**Which of the crystals that contain niobium has the wanted Young's modulus**

The aim is to find, among 11 crystals that contain niobium, one with a Young's modulus of 124.8 GPa, within 8.0 GPa. Candidates are calculated one by one with MACE-MPA-0 in MACE 0.3.16. Earlier calculations give the volume per atom of each candidate:

```json
[
  {"candidate": "NbNiPt", "structure": "Imm2", "volume per atom (Å³)": 14.77},
  {"candidate": "TaNbMo2", "structure": "P2/m", "volume per atom (Å³)": 16.81},
  {"candidate": "Ba2ZrNbO6", "structure": "Fm-3m", "volume per atom (Å³)": 14.86},
  {"candidate": "NbAlTe2", "structure": "P-3m1", "volume per atom (Å³)": 24.25},
  {"candidate": "Sr4TaNbAl2O12", "structure": "I4/mmm", "volume per atom (Å³)": 12.49},
  {"candidate": "Nb2MnSi6", "structure": "C222", "volume per atom (Å³)": 13.81},
  {"candidate": "Ta3NbC5", "structure": "Cm", "volume per atom (Å³)": 12.29},
  {"candidate": "Ta3Nb3In2", "structure": "Pmm2", "volume per atom (Å³)": 18.78},
  {"candidate": "Sr2NbRuO6", "structure": "P4/mmm", "volume per atom (Å³)": 13.18},
  {"candidate": "Ta3Nb3Zn4", "structure": "Amm2", "volume per atom (Å³)": 16.72},
  {"candidate": "Ba3HfNb2O9", "structure": "P4/mmm", "volume per atom (Å³)": 14.52}
]
```

For crystals that contain niobium, earlier results link a larger volume per atom to a lower Young's modulus in most cases, which helps pick the next candidate.

For Ba3HfNb2O9, the first candidate, the Young's modulus comes out as 201.2 GPa.

Too high. Next comes TaNbMo2, with a larger volume per atom of 16.81 Å³. Result: 213.0 GPa.

The result of TaNbMo2 is further from the target, not closer. So more than the volume per atom is at work. The search goes on. Since the value is too high, Ta3Nb3In2 is tried next for its larger volume per atom of 18.78 Å³. It gives 126.8 GPa.

This is the crystal that was looked for, so the search ends.